For ScAl3C3 (P6_3/mmc), the strain along [0001] under uniaxial stress is sought at which the transverse strain equals −0.153 % within a tolerance of 0.020 %. The transverse strain is calculated with CHGNet 0.3.0 using the chgnet package. Calculations are available only at -1, -0.5, +0.5 and +1 %.

Starting at −1 %, the calculation gives 0.214 %. A crystal that is stretched in one direction usually shrinks across it, as is known. As the value so far is too high, the search continues with +0.5 %, which produces −0.071 %. A straight line through the two most recent results suggests the target near +0.93 %. The closest available setting is at +1 %, and there the value is −0.143 %. This lies within the tolerance, and no further runs are required.